### Target strain normal to the plane of ScInO3 (P6_3/mmc) and the corresponding biaxial strain in the (10-10) plane

A strain normal to the plane of 3.585 %, within 0.300 %, was sought for ScInO3 (P6_3/mmc) by varying the biaxial strain in the (10-10) plane. All runs were performed with CHGNet 0.3.0 in the chgnet package. Results can be obtained at -3, -1.5, +1.5 and +3 %, and at no other settings.

At +1.5 %, the first calculation yielded −1.869 %. Because a crystal that is stretched in a plane usually gets thinner across it, a value that is too low indicates on which side the next setting should lie. Accordingly, −1.5 % was tried, with a result of 1.820 %. A straight line through the last two runs reaches the target at about −2.9 %. The nearest available setting, −3 %, gave 3.474 %. This lies within the tolerance, and the search was ended after three runs.